Calculations with PET-MAD-S 1.6 in UPET 0.3.1 were used to find the biaxial strain in the (11-20) plane that brings the volume per atom of GaAlN2 (P3m1) to 10.476 Å³ within 0.020 Å³. The computed settings are restricted to -3, -2, -1 and 0 %.

Starting at 0 %, the calculation gives 10.902 Å³. Because stretching a crystal usually gives it more volume and the present value is too high, setting -2 % was taken next. It gave 10.611 Å³. The last two results, connected by a straight line, meet the target at about -2.9 %. At -3 %, the closest available setting, the result is 10.474 Å³. This is within the tolerance, and the search ends after three runs.